**Screening of crystals that contain indium by minimum optical phonon frequency**

This search looked among 9 crystals that contain indium for one with a minimum optical phonon frequency of 36.5 cm⁻¹, within 3.0 cm⁻¹, calculating one candidate after another with PBE in VASP.

For each candidate the bulk modulus was known from earlier calculations, as listed in the following table.

| candidate | structure | bulk modulus (GPa) |
|---|---|---|
| AlInBiAs | R3m | 43 |
| GaIn4As5 | Imm2 | 50 |
| ScInN2 | P-4m2 | 130 |
| In4As3P | Pmm2 | 51 |
| YScInN3 | P-3m1 | 170 |
| ScAl2InN4 | R-3m | 209 |
| AlIn2Sb3 | I-4m2 | 39 |
| Al2GaIn2P5 | Cm | 71 |
| YAl2InN4 | P3m1 | 140 |

The candidates were ordered using earlier results for crystals that contain indium: in those, a higher bulk modulus mostly meant a higher minimum optical phonon frequency. For YAl2InN4, the first candidate, the minimum optical phonon frequency came out as 60.6 cm⁻¹. Too high, so the search moved to a lower bulk modulus, choosing ScInN2 at 130 GPa. It gave 160.8 cm⁻¹. Against the rule of thumb, ScInN2 took the result further from the target. The bulk modulus was clearly not the only factor, and the search continued. Being too high, the result pointed to a lower bulk modulus. AlIn2Sb3 (39 GPa) was calculated next and gave 38.3 cm⁻¹. The crystal sought had been found, after three runs.